One of 9 crystals that contain bismuth is to be identified whose mean nearest-neighbour distance comes to 2.3093 Å, within 0.0300 Å. The candidates are calculated in turn with r2SCAN in the unnamed plane-wave code.

The following table lists the candidates together with the mean atomic mass of each, already known.

```
candidate              mean atomic mass (u)
NaScBi2As2 (Pmm2)                       106
LiBiO2 (R-3m)                            62
MgBi2O6 (Pmn2_1)                         60
TlBiS2 (P-6m2)                          119
KBiF4 (Cmmm)                             54
ScPtBi (half-Heusler)                   150
InBiS2 (P2_1/m)                          97
Cd2Bi2O7 (C2/m)                          69
TaGaCd2Bi4 (Pmm2)                       164
```

Among crystals that contain bismuth, a higher mean atomic mass has mostly gone with a larger mean nearest-neighbour distance in earlier results, and the choice is made accordingly.

The first calculation, for InBiS2, yields a mean nearest-neighbour distance of 2.6507 Å.

Since the value is too high, the search moves to a lower mean atomic mass and takes KBiF4 (54 u), which yields 2.3118 Å.

Since this crystal matches the target of 2.3093 Å, the search concludes with it.